### Searching crystals of space group R3 for a set band gap

We searched 10 crystals of space group R3 for a band gap of 4.43 eV within 0.20 eV, running PBE in GPAW on one candidate at a time. Each candidate's formation energy, taken from earlier calculations, is given in the table.

```
candidate	formation energy (eV/atom)
Cu2GeSnO6	-1.05
Ti2MnZnO6	-2.36
AgAu3Sn4	-0.10
Sc2AlGaO6	-2.91
BaHfAl2O6	-2.91
TiFe2BiO6	-1.63
Na2TaNbS6	-0.93
In6SbAs4P	-0.21
TiFe2PbO6	-1.66
Al2SnPbO6	-2.02
```

In earlier results for crystals of space group R3, the band gap was mostly smaller when the formation energy was higher. The candidates were chosen with this in mind. We started with TiFe2BiO6, which gave 0.00 eV. Too low: the next choice was BaHfAl2O6, whose formation energy was lower at −2.91 eV/atom. The result was 4.32 eV. That matched the target of 4.43 eV, so the search stopped after two runs.